### The biaxial strain in the (111) plane at which MnCo2Si (Heusler) attains a specified density

For MnCo2Si (Heusler), the question is which biaxial strain in the (111) plane yields a density of 7.54 g/cm³, within 0.02 g/cm³. The answer is sought through PBEsol calculations performed with the unnamed code. Calculations are available only at the following settings: -2, -1, 0, +1 and +2 %.

The run at 0 % returns 7.76 g/cm³. At this stage the result is too high. It is known that stretching a crystal usually lowers its density. The search therefore moves to +2 %, where the value is 7.54 g/cm³. The target is thereby reached within the tolerance, which ends the search after a total of two runs.